Using HSE06 in VASP, I look for the biaxial strain in its plane at which the ionisation energy of InSe (single layer) equals 6.33 eV, within 0.01 eV. I took crystal structures that had already been relaxed with PBE. I can only run the calculations at 0, +1.2, +2.4 and +4.8 %, so the answer must be picked from these settings.

Starting at 0 %, I obtain 6.46 eV.

Too high on the first run, at a setting that cannot be pushed further: so the remaining candidates all lie on one side. The next run uses +2.4 % and gives 6.33 eV. That is within the tolerance, which ends the search.